## Selecting a crystal from the crystals of space group P3m1 that contain germanium by its heat capacity at 300 K

To find a crystal among 11 crystals of space group P3m1 that contain germanium with a heat capacity at 300 K of 20.5 J/(K·mol of atoms) (within 0.1 J/(K·mol of atoms)), candidates were calculated one after another at the PBEsol level using VASP. Earlier calculations provide the volume per atom for every candidate, as summarized below.

| candidate | volume per atom (Å³) |
|---|---|
| BaGaGeH | 20.43 |
| Si3Ge | 20.62 |
| SrAlGeH | 18.77 |
| CaGeBH | 13.04 |
| BaAlGeH | 20.65 |
| CaGaGeH | 16.98 |
| Si5Ge | 20.45 |
| SrGaGeH | 18.58 |
| SiGe | 21.31 |
| Si7Ge | 20.33 |
| Si2Ge | 20.84 |

In earlier results for crystals of space group P3m1 that contain germanium, crystals with a larger volume per atom mostly had a higher heat capacity at 300 K as well, which guides the selection here.

A first calculation for CaGaGeH gives 19.8 J/(K·mol of atoms).

With the result below the target, we turned to SrAlGeH, whose volume per atom of 18.77 Å³ is larger, and found 19.1 J/(K·mol of atoms).

The value for SrAlGeH departs further from the target, against the expected trend, so the volume per atom is evidently not the only factor. As the result is too low, SiGe was taken next because of its larger volume per atom, 21.31 Å³, and it gives 21.6 J/(K·mol of atoms).

A linear estimate from the last two results places the target near a volume per atom of 20.19 Å³. The closest remaining candidate is Si7Ge, with 20.33 Å³. It gives 20.4 J/(K·mol of atoms).

This matches the target of 20.5 J/(K·mol of atoms) within the tolerance, so this crystal is the one in question.